### Finding a wanted minimum direct gap among crystals of space group I-42d

Find one of 11 crystals of space group I-42d whose minimum direct gap is 2.6 eV, within 0.1 eV. You compute the candidates one after another using HSE06 in VASP. Earlier calculations give the volume per atom for every candidate. We collect these values in the following table.

| candidate | volume per atom (Å³) |
|---|---|
| ZnBeO2 | 9.04 |
| KGaTe2 | 36.88 |
| InCuSe2 | 24.88 |
| ZnBeSe2 | 19.85 |
| GaAuTe2 | 29.94 |
| GaCuTe2 | 27.63 |
| ZnBeS2 | 16.86 |
| CdZnS2 | 22.51 |
| Mg2GeO4 | 12.12 |
| SnS2 | 29.72 |
| MgGeN2 | 11.66 |

Past results for crystals of space group I-42d guide the search. In these crystals a larger volume per atom mostly means a smaller minimum direct gap. GaCuTe2 comes first, with a minimum direct gap of 1.3 eV. That is too low, so the next candidate has a smaller volume per atom: ZnBeSe2, with 19.85 Å³. It gives 3.6 eV. Joining the last two results by a straight line, you expect the target at a volume per atom of about 23.23 Å³. You pick CdZnS2, at 22.51 Å³, and get 2.6 eV. That matches the target of 2.6 eV, and the search ends after three runs.